Among 10 crystals with the zinc-blende structure, one with a density of 4.276 g/cm³ within 0.100 g/cm³ is sought. Candidates are calculated one after another using RPBE in Quantum ESPRESSO.

The candidates and their previously known mean atomic mass are as follows.

\begin{tabular}{lr}
\hline
candidate & mean atomic mass (u) \\
\hline
InN & 64.4 \\
PdSb & 114.1 \\
SiGe & 50.4 \\
InSb & 118.3 \\
InAs & 94.9 \\
GaP & 50.3 \\
SiSn & 73.4 \\
LuS & 103.5 \\
ZnO & 40.7 \\
SiC & 20.0 \\
\hline
\end{tabular}

The choice of candidates rests on a trend seen in earlier results for crystals with the zinc-blende structure, where a higher mean atomic mass mostly comes with a higher density.

The search begins with InAs, whose density comes out as 5.157 g/cm³. The value lies above the target. The search therefore moves to SiSn, with a lower mean atomic mass of 73.4 u, and obtains 4.269 g/cm³. The result matches the target of 4.276 g/cm³ within the tolerance, so this is the crystal that was looked for.